# Finding the strain along [11-20] under uniaxial stress at which WSe2 (P6_3/mmc) reaches a set density

For WSe2 (P6_3/mmc), find the strain along [11-20] under uniaxial stress at which the density comes to 9.565 g/cm³ within 0.008 g/cm³. Each run is a calculation with LDA in SIESTA. The setting must be one of 0, +1, +2 and +3 %, as no other runs are possible.

The first run, at 0 %, gives 9.683 g/cm³. Here the value is too high. It is known that stretching a crystal usually lowers its density, so +2 % is chosen next. The run gives 9.569 g/cm³. Since this lies within the tolerance of the target value, no further runs are needed.